## Choosing the biaxial strain in the (001) plane at which NaBr (rock salt) attains a required mean nearest-neighbour distance

For NaBr (rock salt), which biaxial strain in the (001) plane gives a mean nearest-neighbour distance of 2.88 Å, within 0.01 Å? We answer this with calculations in VASP, using PBEsol. Calculations can be run only at the following settings: -3.6, -2.4, -1.2 and 0 %.

The search starts at 0 %. The result there is 2.96 Å. The value so far is too high. Since stretching a crystal usually moves its atoms apart, the next setting to try is -2.4 %, which gives 2.89 Å. The value lies inside the tolerance, so the search finishes with two runs.